Here we look for a number of layers that brings the minimum direct gap of CdI2 (CdI2 type) to 2.95 eV. The tolerance is 0.01 eV. The runs use r2SCAN+rVV10 in VASP 6.6.1. Keep the available settings in mind. They are 1, 2, 3 and 4 layers, and nothing in between.

First run: at 1 layer, we get 3.10 eV. Since the first setting was at the end of the list and gave a value that is too high, the remaining settings all lie on one side. We take 3 layers. The result is 2.95 eV. That is within the tolerance, so the search stops here.